Problem: which of 11 crystals with the rock-salt structure has a shear modulus of 42 GPa, within 4 GPa? The shear modulus is calculated for one candidate at a time with PET-MAD-S 1.6 in UPET 0.3.1. The volume per atom of each candidate is known from earlier calculations and is listed in the table below.

```
candidate  volume per atom (Å³)
YN                         14.8
LuSe                       22.2
SnP                        21.4
NiO                         8.7
AlAs                       18.3
CaO                        13.8
YTe                        29.1
LaN                        17.9
BaO                        21.3
ScN                        11.2
InSb                       28.1
```

Since earlier results for crystals with the rock-salt structure show that a larger volume per atom mostly comes with a lower shear modulus, the volume per atom serves as a guide.

The first candidate is InSb, whose shear modulus comes out as 26 GPa.

Too low, then. Next is LuSe, whose volume per atom of 22.2 Å³ is smaller, and it yields 33 GPa.

By a straight line through the two latest results, the target lies near a volume per atom of 14.6 Å³. Trying YN (14.8 Å³) gives 121 GPa.

Drawing a straight line through the last two points suggests a volume per atom of roughly 21.4 Å³. We take SnP, with 21.4 Å³, and obtain 41 GPa.

Here we have found the crystal in question, and no further run is needed.